Minimum direct gap of Ga4In4Se7S (Pm) as a function of strain along [010] under uniaxial stress

The objective is a minimum direct gap of 0.61 eV for Ga4In4Se7S (Pm), to within 0.02 eV, by adjusting the strain along [010] under uniaxial stress. Each run is a PBE+D3(BJ) calculation in VASP. Calculations are available only at the following settings: -2.4, -1.2, 0, +1.2 and +2.4 %.

A first calculation at 0 % yields 0.44 eV. The value is too low, and one run alone does not indicate the direction of change. A second run at +2.4 % gives 0.28 eV. A linear estimate from the last two runs places the target near −2.6 %. The run is therefore made at −2.4 %, the closest available setting, and gives 0.60 eV. This meets the tolerance, and the search is complete after three runs.